## Adjusting the biaxial strain in the (100) plane to obtain a chosen band gap for SnO2 (rutile)

At which biaxial strain in the (100) plane does the band gap of SnO2 (rutile) come to 1.219 eV, within 0.010 eV? This is determined here by calculations with TM, carried out in VASP. Runs can be performed at -1, 0, +1 and +2 %, and at no settings in between.

The search begins at 0 %, with a result of 1.107 eV.

The value is below the target. Since one run alone does not indicate the direction, a second calculation follows at +2 %, yielding 0.923 eV.

According to a straight line through the previous two runs, the target lies at about -1.2 %. At -1 %, the setting closest to this, the calculation gives 1.221 eV.

The result lies within the tolerance, and the search is complete after three runs.

The following table gathers every run from the preceding description, in chronological order.

| strain (%) | band gap (eV) |
|---|---|
| 0 | 1.107 |
| 2 | 0.923 |
| -1 | 1.221 |